We want the pressure at which TaVSe5 (I4mm) has a lattice parameter c of 11.6200 Å, to within 0.0300 Å. The runs below use PBE in the unnamed code. For this question, the choice is limited to 0, 0.5, 1 and 2 GPa, since those are the only settings at which runs are possible.

A first calculation at 0.5 GPa returns 11.7717 Å. At this point the result is too high. It is known that pressure usually shortens the lattice parameters. Following that, the next run uses 1 GPa, and the value there is 11.6124 Å. That meets the target within the tolerance, which ends the search after two runs.